Among 8 crystals of space group P-6m2, the one with a density of states near the Fermi level of 1.03 states/eV per atom, within 0.03 states/eV per atom, was sought by calculating one candidate after another with r2SCAN+D3(BJ) in VASP 6.6.1.

Previous calculations supply the volume per atom for all candidates, listed in the table that follows.

```
candidate	volume per atom (Å³)
NbAlTe2Se2	23.99
NbGaTe2Se2	23.95
TiMoS4	18.43
NbTlTe2Se2	25.73
NbInTe2Se2	25.58
AgGaS2	22.80
NbPtSe2S2	20.00
TaTeS	22.85
```

Since earlier results for crystals of space group P-6m2 mostly pair a larger volume per atom with a higher density of states near the Fermi level, candidates were chosen with this in mind.

The first calculation, for NbGaTe2Se2, gives a density of states near the Fermi level of 1.10 states/eV per atom. Being too high, the result leads to TaTeS, a candidate with a smaller volume per atom of 22.85 Å³. Its calculation gives 1.01 states/eV per atom. This is the crystal the search was looking for, so no further candidates were examined.